Which of 10 films with (100) faces has an ionisation energy of 5.12 eV, within 0.07 eV? The ionisation energy is calculated with LDA in VASP 6.6.1, one candidate at a time. The table below gives the mean nearest-neighbour distance of every candidate, taken from earlier calculations.

\begin{tabular}{lrrr}
\hline
candidate & crystal structure & film & mean nearest-neighbour distance (Å) \\
\hline
Ga2O3(100) & C2/m & 17.7 Å & 1.8510 \\
NaAg2SbS4(100) & I-42m & 9.1 Å & 2.3975 \\
Sr2HfTiO6(100) & I4/m & 11.1 Å & 2.0271 \\
ZrHfO4(100) & Pmmn & 7.1 Å & 1.9971 \\
GaIn2As3(100) & I-4m2 & 4.2 Å & 2.4827 \\
GaInSb2(100) & Pmn2\_1 & 8.8 Å & 2.6537 \\
NaAlSi(100) & P4/nmm & 8.1 Å & 2.6558 \\
Al3As2P(100) & I-4m2 & 7.9 Å & 2.3775 \\
Ag2HgSiTe4(100) & I-42m & 15.5 Å & 2.5898 \\
Ti2Ni2SiGe(100) & Pmn2\_1 & 3.6 Å & 2.3051 \\
\hline
\end{tabular}

For films with (100) faces, earlier results suggest that a larger mean nearest-neighbour distance usually comes with a lower ionisation energy, so the choice follows that trend.

First, Ag2HgSiTe4(100) is calculated, with an ionisation energy of 5.55 eV.

A candidate with a larger mean nearest-neighbour distance should bring the value down. The next one is NaAlSi(100), whose mean nearest-neighbour distance is 2.6558 Å, and it gives 3.50 eV.

From a linear estimate, the target corresponds to a mean nearest-neighbour distance of roughly 2.6036 Å. We therefore calculate GaInSb2(100), whose mean nearest-neighbour distance of 2.6537 Å is nearest to this, and obtain 4.97 eV.

After three runs, the search stops. The guiding rule, applied to the results so far, calls for a mean nearest-neighbour distance between 2.5898 Å and 2.6537 Å, and no candidate that remains untried has a mean nearest-neighbour distance in that interval. The nearest value was found for GaInSb2(100): 4.97 eV.